Matching a wanted elastic constant C44 across crystals of space group I4/mmm

Among 14 crystals of space group I4/mmm, we look for one with an elastic constant C44 of 95.1 GPa, to within 6.0 GPa. Candidates are calculated one after another with PET-MAD-S 1.6 in UPET. From earlier calculations, the candidates have the following volumes per atom:

| candidate | volume per atom (Å³) |
|---|---|
| Hf5C2N3 | 11.980 |
| Mg4PbS5 | 19.887 |
| YSc2InAs4 | 22.494 |
| Sr2ZnH6 | 11.807 |
| Al3Mo | 14.776 |
| HfTi2C3 | 11.040 |
| YSc2InP4 | 20.644 |
| V4Au5 | 15.777 |
| YSc2InN4 | 12.581 |
| Sn5Te4S | 31.103 |
| Sc3InN4 | 11.662 |
| Li3AuBr4 | 22.132 |
| Ta3NbRu4 | 15.822 |
| Zr2Zn | 20.368 |

Earlier results hold a useful trend for crystals of space group I4/mmm. Their elastic constants C44 mostly fall as their volumes per atom rise, so a larger volume per atom points to a lower elastic constant C44, and this guides the choice. The first candidate is Zr2Zn, with an elastic constant C44 of 72.5 GPa. This is too low, so the next candidate has a smaller volume per atom: Mg4PbS5, at 19.887 Å³. It gives 40.5 GPa. The rule of thumb fails for Mg4PbS5, whose result moved away from the target. The volume per atom is therefore not the only thing that counts. To raise the value, a crystal with a smaller volume per atom is needed. Al3Mo, with 14.776 Å³, gives 94.4 GPa. Its value matches the target of 95.1 GPa within the tolerance, so this is the crystal we were looking for.